# Target longitudinal speed of sound in crystals that contain platinum

Which of 11 crystals that contain platinum has a longitudinal speed of sound within 0.05 km/s of 3.87 km/s? Candidates are calculated one by one with MACE-MPA-0 in MACE.

Each candidate's mean atomic mass is known beforehand and is given in the table below.

<table>
<tr><th>candidate</th><th>structure</th><th>mean atomic mass (u)</th></tr>
<tr><td>Co2PdPt</td><td>C2/m</td><td>105</td></tr>
<tr><td>Fe2NiPt</td><td>Pmmm</td><td>91</td></tr>
<tr><td>PdPt3Si4</td><td>Pmc2_1</td><td>100</td></tr>
<tr><td>Co3PtSi2Ge2</td><td>Amm2</td><td>72</td></tr>
<tr><td>CoPt2Si6</td><td>Immm</td><td>69</td></tr>
<tr><td>Sr3CaPtO6</td><td>R-3c</td><td>54</td></tr>
<tr><td>PdPt5Ge3</td><td>Amm2</td><td>144</td></tr>
<tr><td>PdPt3Bi3Sb5</td><td>P1</td><td>161</td></tr>
<tr><td>PtIr3Si3Ge</td><td>Pm</td><td>116</td></tr>
<tr><td>Ni2Pt2SiGe3</td><td>Pm</td><td>94</td></tr>
<tr><td>CoCuPt</td><td>P3m1</td><td>106</td></tr>
</table>

The candidates are crystals that contain platinum. For such crystals that contain platinum, earlier results link a higher mean atomic mass with a lower longitudinal speed of sound in most cases. The choice relies on this link.

PdPt3Si4 is calculated first and gives 4.90 km/s. Above target. Next is PdPt5Ge3, chosen for its higher mean atomic mass (144 u), with the result 3.88 km/s. With this result the target of 3.87 km/s is met, and the search stops after two runs.